Screening films that contain potassium for a specified minimum direct gap

Calculations with PBEsol in the unnamed plane-wave code were used to find, among 11 films that contain potassium, one whose minimum direct gap is 4.128 eV, within 0.100 eV. One candidate was calculated at a time. Earlier calculations have already provided the mean nearest-neighbour distance of every candidate. These values are listed here:

| candidate | crystal structure | film | mean nearest-neighbour distance (Å) |
|---|---|---|---|
| KClO3(010) | P2_1/m | 11.2 Å | 1.74 |
| KInI2(010) | – | 12 Å, K at the surface | 3.34 |
| KAgSb2S4(100) | C2 | 13.6 Å | 2.53 |
| KSbO3(10-11) | R-3 | 4.5 Å | 2.07 |
| KLaTiO4(100) | P4/nmm | 9.5 Å | 2.10 |
| KHgAs(11-20) | P6_3/mmc | 6.8 Å | 2.79 |
| KCSN(010) | Pbcm | 9.9 Å | 1.70 |
| K2HfSb2S6(10-10) | P-3 | 5.9 Å | 2.61 |
| KAgSiO3(001) | C2/c | 5.0 Å | 1.85 |
| KBiS2(11-20) | R-3m | 12.3 Å | 2.74 |
| K2Na3Cl5(100) | I4/mmm | 6.3 Å | 2.83 |

The candidates were chosen with the help of earlier results for films that contain potassium, in which a larger mean nearest-neighbour distance mostly goes together with a smaller minimum direct gap. The search was started with K2HfSb2S6(10-10), which gave 0.973 eV. To bring the result up, KCSN(010) was taken next, as its mean nearest-neighbour distance of 1.70 Å is smaller. It gave 4.221 eV. This agrees with the target of 4.128 eV within the tolerance, and the search was concluded with this crystal. In total, two runs were made.